Here is the search for a surface energy of 0.47 J/m², within 0.01 J/m², among 8 films that contain strontium. The surface energy was calculated for one candidate at a time, with PBE in GPAW.

The candidates' mean nearest-neighbour distances, from calculations done earlier, are set out in this table:

```
candidate,crystal structure,film,mean nearest-neighbour distance (Å)
SrGe2(11-20),CdI2 type,10.5 Å,2.7928
SrMoGeO6(11-20),P312,10.3 Å,1.8769
SrSi2(001),P4_332,4.9 Å,2.6269
SrPd2As2(100),P4/nmm,6.7 Å,2.6637
NaSrP(10-10),P-62m,20.0 Å,2.9750
SrSi(001),Cmcm,8.1 Å,2.8289
SrZn2As2(11-20),P-3m1,6.4 Å,2.6201
SrCa(110),P4/mmm,14.4 Å,4.0146
```

Past results for films that contain strontium show the mean nearest-neighbour distance and surface energy moving in opposite directions for the most part, with a larger mean nearest-neighbour distance generally meaning a lower surface energy. That shaped the order of the search.

The search began with SrSi2(001), giving 0.80 J/m². Being above the target, this pointed towards a larger mean nearest-neighbour distance, so I took SrCa(110) next, with a mean nearest-neighbour distance of 4.0146 Å, and got 0.39 J/m². Too low, so I moved to a crystal with a smaller mean nearest-neighbour distance, namely NaSrP(10-10) (2.9750 Å), which gave 0.68 J/m². I've come to the end of the search without finding a match. Going by the results so far and the rule we've been searching by, the crystal we want should have a mean nearest-neighbour distance between 2.9750 Å and 4.0146 Å, but none of the candidates I haven't yet tried falls in that range. Over three runs in all, the nearest I got was SrCa(110), at 0.39 J/m².